The question is at which share of In replaced by Al the density of In2AsP (P-4m2) reaches 4.3 g/cm³, to within 0.1 g/cm³. Calculations with VASP 6.6.1 at the PBEsol level are used to answer it. Calculations are, however, available only at 0, 25, 50, 75 and 100 %, so the answer must be drawn from these settings alone.

At 100 %, the calculation yields 3.1 g/cm³. 75 % is taken next, because the first run, made at the outermost setting, returned a value that was too low and so left only one direction open. The value at 75 % is 3.7 g/cm³. Drawing a straight line through the two most recent results, one expects the target at roughly 50 %. At 50 %, the nearest available setting, the value is 4.3 g/cm³. With the target met to within the tolerance, nothing further is required.

A complete record of the runs, in the order made, is given in the table below.

| share replaced (%) | density (g/cm³) |
|---|---|
| 100 | 3.1 |
| 75 | 3.7 |
| 50 | 4.3 |